Screening crystals of space group P3m1 that contain phosphorus by mean nearest-neighbour distance

Using r2SCAN in the unnamed code, we calculate the mean nearest-neighbour distance of 12 crystals of space group P3m1 that contain phosphorus one at a time until one reaches 2.054 Å, within 0.030 Å. The table lists the mean atomic mass of each candidate, which we already know.

```json
[
  {"candidate": "B3SbAsP", "mean atomic mass (u)": 43},
  {"candidate": "GaB2P3", "mean atomic mass (u)": 31},
  {"candidate": "AlGaInP3", "mean atomic mass (u)": 51},
  {"candidate": "In3Sb2P", "mean atomic mass (u)": 103},
  {"candidate": "In6PN5", "mean atomic mass (u)": 66},
  {"candidate": "AlSb2AsP2", "mean atomic mass (u)": 68},
  {"candidate": "InBPN", "mean atomic mass (u)": 43},
  {"candidate": "In2SbP", "mean atomic mass (u)": 96},
  {"candidate": "Ga6AsP5", "mean atomic mass (u)": 54},
  {"candidate": "Ga6PN5", "mean atomic mass (u)": 43},
  {"candidate": "WPN", "mean atomic mass (u)": 76},
  {"candidate": "Ga3AsP2", "mean atomic mass (u)": 58}
]
```

Earlier results on crystals of space group P3m1 that contain phosphorus point to a trend: where the mean atomic mass is higher, the mean nearest-neighbour distance is mostly larger. This trend guides the choice.

For AlSb2AsP2, our first candidate, the mean nearest-neighbour distance is 2.505 Å. Too high. A lower mean atomic mass should help, so we try GaB2P3 (31 u) and get 2.024 Å. That value matches the target, 2.054 Å, and the search ends after two runs.